Search over thickness of a film with (110) faces for SrS (rock salt). Target minimum direct gap: 2.085 eV ± 0.030 eV. Method PBEsol, program FLEUR. All structures were relaxed with r2SCAN before these calculations. The available settings are 4.2, 8.5, 12.7 and 16.9 Å, and no others can be run.

The first calculation, at 4.2 Å, returns 2.754 eV. Run one sat at the edge of the available settings and came out too high. With one side left to search, 8.5 Å is next. Result: 2.265 eV. Right direction, not far enough. Next run at 12.7 Å: 2.208 eV. Continuing past the last setting, 16.9 Å gives 2.067 eV. This result is close enough to 2.085 eV, and the search ends.